In this search, the setting that changes is the strain along [1-100] under uniaxial stress, and the goal is a density of 9.87 g/cm³ for ZrWMo4N6 (P3m1), within 0.01 g/cm³. All runs use PET-MAD-S 1.6 in UPET. It helps to keep in mind that the calculations cover just -2.4, -1.2, 0, +1.2 and +2.4 %, and nothing beyond these settings.

A first calculation at 0 % yields 9.92 g/cm³. It is known that stretching a crystal usually lowers its density. Because the result obtained so far is too high, the next run uses +2.4 %, and it yields 9.82 g/cm³. Drawing a straight line through the two most recent results points to about +1.2 %. We take the closest setting, +1.2 %, and get 9.87 g/cm³. That result lies within the tolerance, and the search ends here, after three runs.

For reference, all the runs mentioned so far are collected here in the order they were made.

| strain (%) | density (g/cm³) |
|---|---|
| 0 | 9.92 |
| 2.4 | 9.82 |
| 1.2 | 9.87 |